### Searching crystals of three elements for a target volume per atom

Using PBEsol+D3(BJ) in VASP, we calculate the volume per atom of 11 crystals of three elements one after another until one reaches 15.7 Å³ within 0.8 Å³. For every candidate, the mean atomic mass is already known and appears in the following table.

```
candidate,structure,mean atomic mass (u)
Cs2SnBr6,Fm-3m,96.0
CePd2P2,I4/mmm,83.0
ScTaN,P-3m1,80.0
LaRh3B2,P6/mmm,78.2
Ge2Sb2Te5,P-3m1,114.1
CsSnI3,cubic perovskite,126.5
TlPt5P,P4/mmm,173.0
BaZrO3,cubic perovskite,55.3
Sr3SnO,Pm-3m,79.5
GaHO2,Pmn2_1,25.7
TlCu2S2,I4/mmm,79.1
```

Among crystals of three elements, a higher mean atomic mass mostly goes with a larger volume per atom in earlier results. We use this trend to choose the next candidate. The first candidate, LaRh3B2, gives 13.0 Å³. Being below the target, this points to a crystal with a higher mean atomic mass, and ScTaN, at 80.0 u, yields 13.4 Å³. To bring the value up, we select CePd2P2, whose mean atomic mass of 83.0 u is higher, and obtain 15.8 Å³. The result identifies this crystal as the one sought.